### Looking through crystals that contain indium for a set band gap

Which of 10 crystals that contain indium has a band gap of 0.56 eV, within 0.08 eV? The band gap is calculated with r2SCAN in GPAW 26.7.0, one candidate at a time. The crystal structures were relaxed beforehand with PBE. The following table lists the known mean atomic mass of each candidate:

| candidate | structure | mean atomic mass (u) |
|---|---|---|
| GaInO3 | R32 | 47 |
| AlGa6InP8 | Pm | 50 |
| In4SbAsP2 | P-42m | 90 |
| Al3Ga2InP6 | P31m | 43 |
| In2AsN | P-4m2 | 80 |
| Al3InB2As6 | Cm | 56 |
| NaYInAg | P4mm | 84 |
| In3AsP2 | P3m1 | 80 |
| Ga3InAs3N | Pmm2 | 70 |
| HfIn2GeO7 | Cm | 54 |

Among crystals that contain indium, a higher mean atomic mass usually goes with a smaller band gap. The search uses this as a guide.

1. We start with In2AsN. The calculation gives 0.00 eV.
2. The result is too low. The next pick is Al3InB2As6, with a lower mean atomic mass of 56 u. It returns 0.56 eV.

That result is close enough to the target of 0.56 eV. The search ends with this crystal.